Below, the biaxial strain in the (001) plane is varied for GeSnO2 (P4/nmm) until its band gap lies within 0.040 eV of 1.553 eV. The calculations were done in GPAW with HSE06@PBE. The structures used here are not relaxed with the same method. They were relaxed earlier with r2SCAN+rVV10. Results can be looked up for the settings -3, -1.5, 0, +1.5 and +3 %, but not for any intermediate setting.

We start at 0 %, which gives 1.309 eV.

Too low. Since one point says nothing about the direction, we make a second run at +1.5 %, which gives 1.527 eV.

This meets the target within the tolerance. In total the search took two runs.